A search over the biaxial strain in the (0001) plane for a desired density in Si7Sn (R3m)

Calculations with PBE in VASP 6.6.1 are used to find the biaxial strain in the (0001) plane at which the density of Si7Sn (R3m) matches 2.905 g/cm³, with a tolerance of 0.009 g/cm³. Runs were possible at -2, -1, 0, +1 and +2 % only, and the discussion below is confined to these settings.

The search begins at 0 %, where the result is 2.956 g/cm³. At +1 %, the calculation gives 2.911 g/cm³. This setting was selected because the preceding value was too high and because stretching a crystal usually lowers its density. As this value is within the tolerance of the target, the search is concluded, having required two runs in total.